**Screening of crystals of space group P4/mmm for density**

Which of 14 crystals of space group P4/mmm has a density of 7.41 g/cm³, to within 0.50 g/cm³? To answer this, the density is calculated for individual candidates in turn, using vdW-DF-cx in SIESTA.

The mean atomic masses of the candidates are known beforehand and are tabulated below.

| candidate | mean atomic mass (u) |
|---|---|
| Sc2AlGaN4 | 30.33 |
| ReWO6 | 58.26 |
| Ag6AuPd | 118.83 |
| Pt5PbSb | 186.34 |
| TlPt5Pb | 198.14 |
| LiCdH2 | 30.34 |
| CaCdF4 | 38.08 |
| SrHf2PbO6 | 74.78 |
| V2MnRu | 64.47 |
| TaNbW2 | 160.38 |
| ScAlN2 | 24.99 |
| SrCaHf2O6 | 58.07 |
| CaCuO2 | 33.91 |
| Ca2TaAlO6 | 38.41 |

Among crystals of space group P4/mmm, a higher mean atomic mass has in earlier results mostly gone with a higher density. The choice of candidates is guided accordingly.

A first calculation, for SrHf2PbO6, gives 8.88 g/cm³.

With the result too high, a candidate with a lower mean atomic mass is selected, namely SrCaHf2O6 at 58.07 u. It yields 6.99 g/cm³.

This is the crystal in question, and no further candidates are examined.